# Matching a required product of resistivity and mean free path within a set of elemental crystals

The aim is to find, among 9 elemental crystals, one with a product of resistivity and mean free path of 9.5 ×10⁻¹⁶ Ω m² to within 0.2 ×10⁻¹⁶ Ω m². I compute the product of resistivity and mean free path for one candidate at a time using PBE in SIESTA. All structures were relaxed with PBEsol prior to the calculations reported here.

I start from the Fermi velocity values of the candidates, known from earlier calculations and collected in the following table.

```
candidate	structure	mean Fermi velocity (×10⁵ m/s)
V	bcc	4.114
La	fcc	4.889
Ir	fcc	8.107
Cu	fcc	11.332
Zn	hcp	14.174
Pt	fcc	4.313
Sn	I4_1/amd	13.237
Rh	fcc	6.192
W	bcc	8.331
```

Earlier results for elemental crystals show that those with a higher Fermi velocity mostly have a larger product of resistivity and mean free path. I use this trend to guide the choice of the next candidate.

The first candidate is Pt, for which I obtain 3.5 ×10⁻¹⁶ Ω m². With the result below the target, I move to Sn, whose Fermi velocity of 13.237 ×10⁵ m/s is higher. The calculation gives 8.3 ×10⁻¹⁶ Ω m². Since the value is too low, the next candidate should have a higher Fermi velocity. I take Zn (14.174 ×10⁵ m/s), which yields 9.5 ×10⁻¹⁶ Ω m². I therefore take this crystal as the one I was looking for, since its result meets the target within the tolerance. In total I made three runs.